The question is at which biaxial strain in the (010) plane the mean nearest-neighbour distance of LuSbPNF2 (Pm) reaches 2.1651 Å, within 0.0007 Å. Calculations with PET-OMat-S in UPET answer it. Only the settings 0, +0.8, +1.6 and +2.4 % are available for runs.

A first calculation at 0 % yields 2.1519 Å.

It is known that stretching a crystal usually moves its atoms apart. The value reached so far is too low. The next run therefore uses +1.6 %. Its result is 2.1605 Å.

Drawing a straight line through the last two results gives about +2.46 %. The closest setting available is +2.4 %. It yields 2.1653 Å.

This lies within the tolerance, and the search ends.